## Finding a crystal with the wanted lattice parameter a among crystals of the NiAs type

The question was which of 13 crystals of the NiAs type had a lattice parameter a of 4.06 Å, within 0.07 Å. I calculated the lattice parameter a for one candidate at a time with MACE-MPA-0 in MACE. Each candidate's mean atomic mass was known in advance and is given here.

```
candidate,mean atomic mass (u)
TaP,105.96
ZnTe,96.49
BN,12.41
LaI,132.91
NbTe,110.25
SrO,51.81
InN,64.41
CoRh,80.92
NiSe,68.83
CrGe,62.31
CoTe,93.27
WSb,152.80
CoAs,66.93
```

Among crystals of the NiAs type, earlier results showed mean atomic mass and lattice parameter a mostly rising together: a higher mean atomic mass usually meant a larger lattice parameter a. This guided the choice.

I started with InN, which gave 3.26 Å.

That was too low, so I took a crystal with a higher mean atomic mass next: NbTe, with a mean atomic mass of 110.25 u. It gave 4.59 Å.

The last two points, on a straight line, pointed to a mean atomic mass of about 91.98 u. Among the remaining crystals, CoTe with 93.27 u was closest. It gave 3.92 Å.

From a linear estimate based on the last two results, the target corresponded to a mean atomic mass of roughly 96.82 u. The closest remaining candidate was ZnTe, at 96.49 u, which gave 4.08 Å.

With this crystal inside the tolerance, the search was complete after four runs.